Calculations with PBE in GPAW are used to identify the share of Zn replaced by Mg that brings the band gap of Zn3SiO5 (P4/nmm) to 3.092 eV, within 0.100 eV. Calculations can be performed only at the following settings: 0, 33.3, 66.7, 83.3 and 100 %.

At 33.3 %, the first run produces a value of 1.934 eV. The value falls short of the target, but one run gives no indication of the direction to take. A second run at 83.3 % gives 3.135 eV. The value falls within the accepted tolerance, which brings the search to an end after two runs.